### Which of the crystals that contain magnesium meets a target longitudinal speed of sound

Target: a longitudinal speed of sound of 4.604 km/s, within 0.080 km/s. Candidates: 8 crystals that contain magnesium. Method: r2SCAN+D4 in the unnamed plane-wave code, one calculation per candidate. For every candidate, the mean atomic mass is known in advance, as the table shows.

```
candidate           mean atomic mass (u)
MgZn3Cd2O6 (P31m)                   45.1
CaMg2Sb2 (P-3m1)                    66.4
MgS2 (R-3m)                         29.5
CaMg2As2 (P-3m1)                    47.7
MgZnCd2S4 (Pm)                      55.3
MgHg3S4 (P3m1)                      94.3
Mg3Zn2CdSe6 (P31m)                  65.8
CaMg2Bi2 (P-3m1)                   101.3
```

Previous results for crystals that contain magnesium point to a simple pattern. Where the mean atomic mass is higher, the longitudinal speed of sound is mostly lower, and the search follows that.

The search opens with CaMg2Bi2, and the result is 3.656 km/s.

The result is below the target. Moving to a lower mean atomic mass, we try CaMg2Sb2 (66.4 u), which gives 4.655 km/s.

That is a match, which ends the search after two runs.